Which of the crystals that contain chlorine has the wanted density

Question: which of 14 crystals that contain chlorine has a density of 3.971 g/cm³, within 0.070 g/cm³? We calculate the density with PBEsol in VASP, one candidate at a time. The table lists the known mean atomic mass of each candidate.

| candidate | structure | mean atomic mass (u) |
|---|---|---|
| CsRbLiInCl6 | F-43m | 55.28 |
| Ga2Sb2P3Cl3 | Pmm2 | 58.22 |
| Ca2CrCl2O2 | I4/mmm | 33.58 |
| Cs2AlInBr4Cl2 | I4/mmm | 79.81 |
| NiCuCl4 | Cmmm | 44.01 |
| KICl2 | R-3m | 59.22 |
| Li2Cl3 | R-3c | 24.05 |
| CsRbAl2BrCl5 | Imm2 | 52.95 |
| Cs3KIBrCl2 | P4/mmm | 89.44 |
| Ca6As2I2Br3Cl | P-4m2 | 65.66 |
| BaCl2 | P-62m | 69.41 |
| SrSnNCl | R3m | 63.95 |
| Tl2Ge2Br3Cl3 | P-4m2 | 90.01 |
| Na4TlBrCl4 | R-3m | 51.80 |

Among crystals that contain chlorine, a higher mean atomic mass has mostly gone with a higher density in earlier results, so the search uses that.

We start with CsRbAl2BrCl5, which gives 3.111 g/cm³. Since that is too low, we pick a crystal with a higher mean atomic mass, namely Cs2AlInBr4Cl2 at 79.81 u. It gives 4.016 g/cm³. That settles it. This crystal is the one looked for.